The question is this. Which of 12 crystals that contain molybdenum has a band gap of 6.37 eV, within 0.20 eV? The band gap is calculated for one candidate at a time, with PBE0@PBE in GPAW. A prior relaxation with PBEsol provided the crystal structures. The table gives the mean atomic mass of each candidate. These values are known in advance.

```
candidate  structure  mean atomic mass (u)
WMoO6           P4/n                    47
WMoO6           P4cc                    47
BeMoO4         F-43m                    28
CaMoS4        I4_1/a                    44
ZnCdMo2O8         P2                    41
Na2MoSnO6        R-3                    36
W3MoSe12          P4                   100
Sr2ZnMoO6      Fm-3m                    43
W2MoO9          Cmmm                    51
CaMoO4        I4_1/a                    33
WMoPb2O8         I-4                    69
WMoO6           Pmm2                    47
```

We draw on earlier results for crystals that contain molybdenum. In these, a higher mean atomic mass usually comes with a smaller band gap. The search is guided accordingly.

1. First, WMoO6 (P4/n) is calculated. Its band gap is 3.02 eV.
2. The value is too low. A lower mean atomic mass is called for, so BeMoO4 comes next (28 u). The result is 6.51 eV.

The search is complete after two runs. This is the crystal sought.